### Finding the biaxial strain in the (001) plane that gives Mg2SO (P4/mmm) the desired minimum direct gap

The search described below seeks the biaxial strain in the (001) plane at which Mg2SO (P4/mmm) has a minimum direct gap of 3.18 eV, within 0.01 eV, with every run done with PBEsol in VASP. Runs are available at -1, -0.5, 0, +0.5 and +1 % and at no other settings, which means the setting in question can only be one of these.

The search begins at 0 %, where the result is 3.12 eV. As the result is too low and the direction of change is not yet known, the next run is placed at +1 %, which yields 3.06 eV. Drawing a straight line through the two most recent points puts the target at roughly −1.00 %, and the run at −1 %, the nearest available setting, yields 3.18 eV. Since the value is within the tolerance, the search ends at this run, having used three runs in total.